## A target minimum direct gap among crystals of four elements

We have 10 crystals of four elements and want one with a minimum direct gap of 3.51 eV, give or take 0.10 eV. The minimum direct gap is obtained from rev-vdW-DF2 calculations in CP2K 2026.2, for one candidate after another. The geometries used here come from an earlier relaxation with PBEsol.

For each candidate the mean atomic mass is known in advance, as shown in the following table.

| candidate | mean atomic mass (u) |
|---|---|
| Cd3Pb2SeS4 (Imm2) | 96 |
| Ta3NbSe16I2 (F222) | 98 |
| Ga5Sb2AsP2 (Cm) | 73 |
| Ba2ZnWO6 (Fm-3m) | 62 |
| SrZnAsF (P4/nmm) | 62 |
| YScNb2O8 (P2) | 37 |
| Cu6MoSnS8 (Pm) | 53 |
| Sr2TaAlO6 (I4/m) | 48 |
| Hg2Pb2SeS3 (P3m1) | 124 |
| K2Al2Sb2O7 (P-3m1) | 38 |

For crystals of four elements, previous results suggest that the minimum direct gap is mostly smaller where the mean atomic mass is higher. The choice is guided by this.

We calculate Ta3NbSe16I2 first and obtain 0.22 eV. The value is below the target, so we turn to a crystal with a lower mean atomic mass. For K2Al2Sb2O7, at 38 u, the result is 3.54 eV. That matches 3.51 eV within the tolerance, so this crystal is the one sought, found after two runs.